Calculations with MS2 in VASP are used to find, among 8 crystals that contain gallium, one whose density of states near the Fermi level is 0.55 states/eV per atom within 0.01 states/eV per atom. Candidates are taken one at a time. The geometries were taken from an earlier relaxation with PBE. The mean atomic mass of each candidate is already known and is listed below.

```
candidate            mean atomic mass (u)
GaInBi2 (P4/mmm)                   150.63
MnGaNiSn (F-43m)                    75.52
GaHg (P2_13)                       135.16
NbV2Ga (Ama2)                       66.13
Sc2AlGaSb4 (P4/mmm)                 84.21
Ga2In2SbN3 (Pm)                     66.61
Sc2AlGaP4 (P4/mmm)                  38.81
Sc2AlGaAs4 (P4/mmm)                 60.79
```

The choice is guided by earlier results for crystals that contain gallium: within that group, those with a higher mean atomic mass mostly show a higher density of states near the Fermi level.

Beginning with GaHg, the result is 0.44 states/eV per atom.

This is too low, so the next candidate has a higher mean atomic mass: GaInBi2, with 150.63 u. It gives 0.55 states/eV per atom.

Being within the tolerance, this crystal satisfies the search, and no further candidates are examined.